This search looks for the strain along [100] under uniaxial stress that gives In2BiSb (P4mm) a Fermi velocity of 6.48 ×10⁵ m/s, within 0.01 ×10⁵ m/s. All runs use LDA in CP2K. The structures used here come from an earlier relaxation with PBE+D3(BJ). The available settings are 0, +0.75, +1.5 and +2.25 %, and no others can be run.

Our first run is at 0 %, with a result of 6.54 ×10⁵ m/s. The first run already used the setting at one end of the range, and the result came out too high. That leaves only the settings on one side, so the next run uses +1.5 %, which gives 6.42 ×10⁵ m/s.

The last two runs, joined by a straight line, point to about +0.75 %. So we take +0.75 %, the closest available setting, which gives 6.48 ×10⁵ m/s. With that, the result is inside the tolerance and no further runs are needed.